The strain normal to the plane of AlAs (zinc blende) depends on the biaxial strain in the (001) plane, and the task is to find the setting at which it equals −0.7 % within 0.2 %. All calculations use SG4 in VASP 6.6.1. It should be kept in mind that the runs are restricted to the settings -1.5, -0.75, +0.75 and +1.5 %.

The initial run is made at +1.5 % and gives −1.6 %. A crystal that is stretched in a plane usually gets thinner across it, as is known from physics. With the current value too low, this fixes the side on which the next setting lies, and −0.75 % was therefore run. Its result was 0.8 %. A straight line through the last two results reaches the target at about +0.66 %. The nearest available setting is +0.75 %, which gives −0.8 %. This result lies close enough to the target, so no further runs are needed.